## Matching a required density within crystals that contain nickel

The question is which of these 12 crystals that contain nickel has a density of 7.591 g/cm³, within 0.200 g/cm³. The density is calculated with PET-OMat-S in UPET, one candidate at a time. Every candidate has a known mean atomic mass, shown in the following table.

| candidate | structure | mean atomic mass (u) |
|---|---|---|
| LuY3Ni4Sb4 | P-43m | 97.0 |
| NiAg2Pd | Pmmm | 95.2 |
| V2CoNi2Si4 | P3m1 | 43.4 |
| CoNi2RuSi8 | Cm | 41.8 |
| Hf2Ni3Si4 | Cmce | 71.7 |
| NiPdIrSi6 | Imm2 | 58.4 |
| Ni4SiGe3 | Pmn2_1 | 60.1 |
| MnNi2O4 | spinel | 33.8 |
| InNi2Cu | P-6m2 | 73.9 |
| NiIrGe2 | Pmn2_1 | 99.0 |
| Ni4W | I4/m | 83.7 |
| MnNiSb6 | C2/m | 105.5 |

In earlier results for crystals that contain nickel, the mean atomic mass and the density mostly rise together. A higher mean atomic mass therefore points to a higher density, and that guides the choice.

First up is InNi2Cu. Its density comes out at 7.915 g/cm³. To bring the value down, the next candidate has a lower mean atomic mass: Ni4SiGe3 (60.1 u). The result is 7.522 g/cm³. With this result inside the tolerance, the search is complete after two runs.